Searching among point defects in crystals that contain sulfur for a given change in volume per atom

The task is to find, among 10 point defects in crystals that contain sulfur, a crystal with a change in volume per atom of 0.9 %, to within 0.1 %. Each candidate is calculated separately with PET-OMAD-S+D3(BJ) in UPET.

Earlier calculations provide a useful starting point. The table lists the distance to the site's neighbours of every candidate.

```
candidate	crystal structure	defect	mean distance to neighbours (Å)
ZnCd3S4	P-43m	25% In	2.47
WMoSe2S2	P3m1	P-doped, cell of 36 atoms	2.42
Mo4Se5S3	P3m1	11.1% P	2.43
MgCdTeS	Cm	11.1% Al, −0.5% biaxial strain in the (11-20) plane	2.51
Zn3Cd2Se4S	R3m	Mg-doped, cell of 40 atoms	2.45
Al4Se3S	R3m	Ga-doped, cell of 32 atoms	2.46
ZnCd2HgSe3S	Pm	Sb-doped, cell of 32 atoms	2.65
Mg2SeS	R3m	Cl-doped, cell of 32 atoms	2.60
TiSnS4	P-3m1	P-doped, −1.2% biaxial strain in the (0001) plane, cell of 24 atoms	2.45
W4Se5S3	P3m1	Br-doped, cell of 36 atoms	2.58
```

Earlier results for point defects in crystals that contain sulfur show that those with a larger distance to the site's neighbours mostly have a larger change in volume per atom. We use this to guide the choice. Our first calculation is for Ga-doped Al4Se3S. The change in volume per atom is -0.1 %. The value is below the target. We therefore choose Br-doped W4Se5S3, which has a larger distance to the site's neighbours of 2.58 Å, and obtain 0.9 %. That is close enough to 0.9 %, and the search ends with this crystal.